The question was at which biaxial strain in the (001) plane the volume per atom of SrCaTi2O6 (I-42m) reached 11.24 Å³, within 0.03 Å³. I answered it with calculations using PBEsol in the unnamed plane-wave code. Runs were possible at -3.6, -2.4, -1.2 and 0 % and at no other settings.

My first run was at 0 %. It gave 11.40 Å³.

The result so far was too high, and stretching a crystal usually gives it more volume. That pointed to -1.2 % as the next setting, which gave 11.22 Å³.

That matched the target of 11.24 Å³ within the tolerance, so I stopped.